Among 12 crystals that contain carbon, we seek a crystal whose refractive index equals 2.394 to within 0.050. Candidates are calculated one after the other with PBEsol, using VASP.

Values of the minimum direct gap are available for every candidate from prior calculations. They are given in the table.

| candidate | minimum direct gap (eV) |
|---|---|
| NaCNO (R3m) | 4.56 |
| LiGaC (half-Heusler) | 1.92 |
| Al4C3 (R-3m) | 1.92 |
| YScC3N6 (Cm) | 2.23 |
| HfSi3C4 (Amm2) | 1.60 |
| CuSeCN (R3m) | 2.05 |
| KAsCO (R3m) | 3.13 |
| MgC2 (I4/mmm) | 3.31 |
| LiCNO (R3m) | 4.81 |
| YAlCO (P6_3mc) | 2.11 |
| Si5CN8 (F-43m) | 1.98 |
| BaMgC4 (Cmmm) | 2.17 |

In earlier results for crystals that contain carbon, the minimum direct gap and the refractive index mostly move in opposite directions, a larger minimum direct gap corresponding to a lower refractive index. This trend directs the search.

The search begins with KAsCO. Its refractive index is 1.701. The value lies below the target. Choosing a smaller minimum direct gap, the next candidate is LiGaC at 1.92 eV, giving 2.946. A straight line through the last two results places the target at a minimum direct gap of about 2.46 eV. Of the remaining candidates, YScC3N6 comes nearest (2.23 eV), and it gives 2.290. Joining the two most recent results by a straight line indicates a minimum direct gap of about 2.18 eV. Among those left, BaMgC4 (2.17 eV) lies nearest and gives 1.911. The result for BaMgC4 moved away from the target, contrary to the rule of thumb, so the minimum direct gap alone does not determine the outcome. The search continues. Since the value is too low, the search moves to a smaller minimum direct gap and takes Si5CN8 (1.98 eV), which yields 2.369. The crystal sought has thereby been found, after five runs in total.